Among 11 crystals of space group P-3m1 that contain silver, one with an elastic constant C11 of 84.17 GPa within 6.00 GPa is sought. The calculations use PBEsol in VASP, one candidate at a time. Listed here is mean nearest-neighbour distance for the candidates, as found in earlier calculations.

| candidate | mean nearest-neighbour distance (Å) |
|---|---|
| In2CuAg | 2.663 |
| BaMgAg2P2O8 | 1.791 |
| CdAg2S2 | 2.640 |
| GaInAg2O4 | 2.067 |
| K2AgI3 | 3.258 |
| CdAg2Au | 2.887 |
| AlCu2Ag | 2.587 |
| NiAgSn2 | 2.621 |
| CrAgS2 | 2.475 |
| CuAgGe2 | 2.508 |
| K2AgBr3 | 3.063 |

Guiding the choice is a rule from earlier results for crystals of space group P-3m1 that contain silver: as mean nearest-neighbour distance rises, elastic constant C11 mostly falls.

Starting with AlCu2Ag, the calculation gives 181.02 GPa. Too high. Next is K2AgI3, whose mean nearest-neighbour distance of 3.258 Å is larger, with a result of 22.74 GPa. Next, K2AgBr3 is chosen, since its mean nearest-neighbour distance of 3.063 Å lies nearest to the 2.998 Å given by a straight line through the last two results. It gives 29.70 GPa. The value lies below the target. A candidate with a smaller mean nearest-neighbour distance is needed. In2CuAg, at 2.663 Å, gives 82.99 GPa. Being within the tolerance, this crystal concludes the search.